Calculations with PBE+D3(BJ) in VASP are used to find the biaxial strain in the (0001) plane at which the volume per atom of VS2 (CdI2 type) comes to 16.209 Å³, to within 0.040 Å³. Calculations are available only at 0, +1.2, +2.4 and +3.6 %.

At +3.6 %, the starting point, the calculation gives 16.737 Å³. Because stretching a crystal usually gives it more volume, a value that is too high points to +1.2 % as the next setting. This run gives 16.226 Å³. This lies within the tolerance, and no further runs are required.